Which of 11 crystals of space group Fmmm that contain iron has a maximum atomic spin moment of 2.07 μB, within 0.03 μB? To find out, the maximum atomic spin moment is calculated with PBEsol in FLEUR, one candidate at a time. Earlier calculations give the density of states near the Fermi level of each candidate, as listed below.

```
candidate,DOS within 0.2 eV of the Fermi level (states/eV per atom)
Fe2Co3Pt3,0.9
Fe2Co3Ni3,0.8
Fe2Co3Pd3,0.8
Fe4Co,1.0
Fe4Ni,1.1
MnFe2,1.2
Fe3Co2,1.2
VFe4,0.8
MnFe4,1.0
Mn2Fe3,1.3
Fe2Co,0.8
```

The search is guided by earlier results for crystals of space group Fmmm that contain iron, in which a higher density of states near the Fermi level usually came with a smaller maximum atomic spin moment.

First up is Fe2Co3Ni3, which gives 2.67 μB. The result is too high. Aiming lower, we pick a candidate with a higher density of states near the Fermi level, namely MnFe2 with 1.2 states/eV per atom, and obtain 2.07 μB. That matches the target of 2.07 μB within the tolerance, so the search ends with this crystal.